### Biaxial strain in the (001) plane required for a target minimum direct gap in Si3Ge3N8 (Imm2)

For Si3Ge3N8 (Imm2), runs with LDA in SIESTA 5.4.2 were used to locate the biaxial strain in the (001) plane that gives a minimum direct gap of 1.950 eV ± 0.009 eV. All calculations start from structures previously relaxed with r2SCAN. Calculations are available only at the following settings: 0, +1, +2 and +3 %.

The run at 0 %, the first of the series, gives 1.975 eV.

The search began at the end of the range of settings. That result exceeded the target, which leaves settings in only one direction. Accordingly, +1 % followed, with a result of 1.953 eV. The search therefore ends, having required two runs in total.